## Searching over the biaxial strain in the (0001) plane for a wanted volume per atom of AlGa3O6 (R3)

Which biaxial strain in the (0001) plane gives AlGa3O6 (R3) a volume per atom of 9.95 Å³? A result within 0.03 Å³ counts as a hit. Runs are made with PBE+D3 in CP2K. The runs are limited to -2, -1, 0, +1 and +2 %.

We start at −2 %. The result is 9.41 Å³.

So far the result is too low. Since stretching a crystal usually gives it more volume, we move to 0 %. The result is 9.67 Å³.

The last two runs give a linear estimate of about +2.2 %. The nearest available setting is +2 %. There we get 9.93 Å³.

The value lies within the tolerance. We stop after three runs.